For MgO (rock salt), we search for the biaxial strain in the (111) plane that yields a birefringence of 0.0002, allowing a deviation of 0.0010. Each trial is a calculation with LDA in Quantum ESPRESSO 7.5. The settings available for the runs are limited to -1.5, 0, +1.5 and +3 %.

A first calculation at -1.5 % returns 0.0095.
The first run already used a setting at one end of the available range, and its value came out too high. Only settings on one side of it are therefore left to try, so the search moves on to 0 %, which gives 0.0000.
With this result inside the tolerance, the search stops, having taken two runs in total.